The biaxial strain in the (001) plane at which the strain normal to the plane of Ba2LaTaO6 (C2/m) attains 0.88 %, to within 0.20 %, is to be determined. For this purpose, calculations are carried out with PW91 using SIESTA. The settings open to calculation are restricted to -2, -1, +1 and +2 %.

The first run, at +2 %, gives -1.86 %. The value obtained so far is too low. Since a crystal that is stretched in a plane usually gets thinner across it, the next run is made at +1 %, which gives -0.94 %. If the last two runs are joined by a straight line, the target is reached at about -1.0 %. The nearest setting that can be used is -1 %, where the value is 1.00 %. This value lies within the tolerance of the target, so the search is concluded after three runs.